The aim is to find the biaxial strain in its plane at which MoO3 (single layer) attains an electron affinity of 6.625 eV (tolerance 0.008 eV). Calculations with PBEsol in GPAW 26.7.0 are used to answer this. Calculations are available only at the following settings: 0, +0.5, +1 and +2 %.

The run at +0.5 % returns 6.578 eV. A second run is needed to find the direction, the first value being too low. It is made at +1 % and gives 6.541 eV. A linear estimate from the last two results places the target near −0.14 %. At 0 %, the closest setting available, the value is 6.630 eV. This meets the target within the tolerance. The search concludes after three runs.